Target: a density of 6.994 g/cm³ for Ba2TiSnO6 (P4/mmm), within 0.020 g/cm³. Calculations with rigid-ion Morse in LAMMPS search over pressure. Available settings for runs: 0, 3, 6, 9 and 12 GPa, and none in between.

Starting at 0 GPa gives 6.637 g/cm³. So far the result is too low, and pressure raises the density. The search therefore moves to 6 GPa: 6.873 g/cm³. The last two runs, joined by a straight line, point to about 9.1 GPa. 9 GPa is the closest available and gives 6.982 g/cm³. That is close enough to 6.994 g/cm³, within tolerance, so no further run is made.